## Finding the biaxial strain in the (001) plane that gives Mo3P (I-42m) a target mean nearest-neighbour distance

Target: a mean nearest-neighbour distance of 2.451 Å for Mo3P (I-42m), within 0.002 Å. The biaxial strain in the (001) plane is varied in PET-OMAD-S runs with UPET 0.3.1. Calculations can be done at -0.5, 0, +0.5 and +1 % and at no other settings.

A first run at 0 % yields 2.456 Å.
Because stretching a crystal usually moves its atoms apart, a value that is too high points to -0.5 % as the next setting. It gives 2.448 Å.
No setting meets the target 2.451 Å. The neighbouring settings -0.5 % and 0 % bracket it without either result falling within tolerance, and -0.5 % comes closest with 2.448 Å. Linear interpolation between them puts the target near -0.31 %.